Target: a maximum zone-centre phonon frequency without LO shift of 526.0 cm⁻¹ for Si5Ge (I-4m2), within 0.7 cm⁻¹. Setting varied: biaxial strain in the (110) plane. Method: Tersoff in LAMMPS. Only the settings -1.5, -1, -0.5 and 0 % can be used here, so any value in between has to be judged from these runs.

The first run, at -0.5 %, gives 529.9 cm⁻¹. The value is above the target. With only one point we cannot tell the direction, so we try -1.5 %, which gives 538.5 cm⁻¹. Drawing a straight line through the last two results, the target falls at about -0.05 %. The nearest setting we can use is 0 %. It gives 525.5 cm⁻¹. This is acceptably close to the target of 526.0 cm⁻¹, so the search is complete.